For TiBr4 (C2/c), I want to know at which share of Br replaced by S the maximum gap near the Fermi level equals 1.01 eV to within 0.03 eV. I run GPAW 26.7.0 with PBE+D3(BJ) at a series of settings to find out. I can only run calculations at the following settings: 0, 4.17, 6.25 and 12.5 %.

My first calculation was at 0 %. The result is 1.65 eV.

Since the first value, taken at one end of the available settings, was too high, the remaining candidates all lie on a single side. Next comes 4.17 %, and it gives 1.01 eV.

That is close enough to the target of 1.01 eV, and the search ends here.